Setting the biaxial strain in the (100) plane for a target strain normal to the plane in BaZrFe4P4 (C2/m)

Which biaxial strain in the (100) plane brings the strain normal to the plane of BaZrFe4P4 (C2/m) to -2.36 %, give or take 0.40 %? Runs with PBE in GPAW 26.7.0 settle it. The available runs cover -1.6, -0.8, +0.8 and +1.6 % and nothing in between.

At -0.8 %, the first calculation yields 2.52 %. The value so far is too high. Since a crystal that is stretched in a plane usually gets thinner across it, the next setting to try is +1.6 %, which gives -2.30 %. This result falls inside the tolerance, and the search stops here.